This search varies the biaxial strain in the (0001) plane for GaAlP2 (P3m1). The target is a strain normal to the plane of -0.39 %, give or take 0.09 %. The calculations use PET-OMat-S+D3(BJ) in UPET. Runs are possible only at -2, -1, +1 and +2 %.

We start at +2 %. The result is -0.81 %.

The value so far is too low. We know that a crystal that is stretched in a plane usually gets thinner across it. This points to -1 % as the next setting. It gives 0.41 %.

The last two runs, joined by a straight line, hit the target near +1.0 %. The closest available setting is +1 %, which gives -0.40 %.

This is close enough to the target of -0.39 %. The search is complete.